# On the biaxial strain in the (001) plane at which Si7Sn (P-43m) attains a set maximum zone-centre phonon frequency without LO shift

The biaxial strain in the (001) plane is to be found at which Si7Sn (P-43m) has a maximum zone-centre phonon frequency without LO shift of 492 cm⁻¹, within 1 cm⁻¹. Calculations are done with LDA in SIESTA. Runs can be performed at the following settings only: -1, -0.5, 0, +0.5 and +1 %.

A first run at 0 % gives 486 cm⁻¹. Too low. Since one run does not show which way to go, +0.5 % is tried next and gives 483 cm⁻¹. A linear estimate from the last two runs puts the target near −1.00 %. The closest setting available is −1 %, which gives 492 cm⁻¹. The target of 492 cm⁻¹ is met within the tolerance. The search is complete after three runs.